The question is at which biaxial strain in the (100) plane the mean nearest-neighbour distance of WMoSeS3 (Cm) reaches 2.436 Å, within 0.001 Å. Calculations with SevenNet-0+D3(BJ) in SevenNet answer it. The only settings that can be computed are -0.75, 0, +0.75 and +1.5 %.

At 0 %, the first run gives 2.426 Å.

At this point the value is too low. The relevant fact is that stretching a crystal usually moves its atoms apart. This points to +1.5 % as the next setting. The run gives 2.437 Å. The result lies within the tolerance. The search took two runs in total.